# Crystals of space group P2/m: selection by formation energy

The aim is to find which of 10 crystals of space group P2/m has a formation energy of −0.7777 eV/atom, within 0.0700 eV/atom. The formation energy is calculated with PBE in Quantum ESPRESSO, one candidate at a time.

For each candidate, the mean nearest-neighbour distance has already been calculated. These values are given in the table that follows.

| candidate | mean nearest-neighbour distance (Å) |
|---|---|
| Al2CuPt | 2.632 |
| Sc2GaInN4 | 2.232 |
| Mn2CoNi | 2.436 |
| NbCrMo2N4 | 2.129 |
| TaW3 | 2.771 |
| ZrTiN2 | 2.190 |
| Ni3Cu5 | 2.514 |
| TaNb2VO8 | 1.974 |
| Al5Hg | 2.820 |
| LiSn | 2.996 |

Earlier results for crystals of space group P2/m indicate that the mean nearest-neighbour distance and the formation energy mostly rise together. Candidates with a larger mean nearest-neighbour distance are therefore expected to have a higher formation energy.

Starting with TaW3, the search obtains a formation energy of −0.0769 eV/atom.

This is too high, so the next candidate should have a smaller mean nearest-neighbour distance: Ni3Cu5, with 2.514 Å. It gives 0.0323 eV/atom.

The value for Ni3Cu5 runs against the expected trend and lies further from the target. Other factors besides the mean nearest-neighbour distance play a part, and the search continues. Since the result is above the target, a crystal with a smaller mean nearest-neighbour distance is chosen next. This is ZrTiN2, whose mean nearest-neighbour distance is 2.190 Å, and its result is −1.7025 eV/atom.

A straight line fitted to the previous two results reaches the target at a mean nearest-neighbour distance of about 2.363 Å. Of those not yet calculated, Mn2CoNi (2.436 Å) comes nearest and yields 0.1440 eV/atom.

From the last two results, a linear estimate puts the target at a mean nearest-neighbour distance of about 2.313 Å. The best match among the remaining candidates is Sc2GaInN4, with 2.232 Å. It gives −0.8190 eV/atom.

Since this result is within the tolerance of the target value, the search among the candidates is complete.